The question for HfSiC2 (P-4m2) is at which strain along [100] under uniaxial stress its density reaches 7.49 g/cm³, within 0.01 g/cm³. We answer it with PBEsol calculations in VASP. The setup allows runs at -3, -2, -1 and 0 % only, and nothing in between.

At 0 %, the starting point, the result is 7.40 g/cm³. Our current value was too low. Physics helps here: stretching a crystal usually lowers its density. That fixes the side of the next setting, -1 %, and the run there gave 7.44 g/cm³. A linear estimate from the two most recent runs gives about -2.2 %. The nearest available setting is -2 %, which yields 7.49 g/cm³. This result is inside the tolerance, so the search is complete.